## Matching a target minimum direct gap among crystals of space group P2

Question: which of 14 crystals of space group P2 reaches a minimum direct gap of 1.20 eV, within 0.20 eV? Candidates are taken one by one and calculated with HSE06@PBE in GPAW 26.7.0. Before these calculations, the structures had been relaxed with r2SCAN. We already have the mean atomic mass for all candidates, as listed here.

| candidate | mean atomic mass (u) |
|---|---|
| Hg6TeSe3S2 | 136.01 |
| SiGeO4 | 27.45 |
| Lu2TaNbO8 | 62.65 |
| LuTa2InO8 | 64.97 |
| SiSn2PbO8 | 50.06 |
| HfSi2SnO8 | 40.11 |
| HfSi2GeO8 | 36.27 |
| MgZnMo2O8 | 34.13 |
| HfSn3O8 | 55.22 |
| Y2TaNbO8 | 48.30 |
| Zn6TeSe3S2 | 68.41 |
| HfSiGeO6 | 41.69 |
| SiGeSn2O8 | 38.84 |
| Ga8As5P3 | 64.08 |

The choice is guided by a trend seen earlier for crystals of space group P2. Those with a higher mean atomic mass mostly show a smaller minimum direct gap. The search begins with Ga8As5P3, whose minimum direct gap is 1.76 eV. Too high, so a higher mean atomic mass is wanted next. Zn6TeSe3S2, with 68.41 u, gives 1.25 eV. The result is within the tolerance. This is the crystal we were searching for.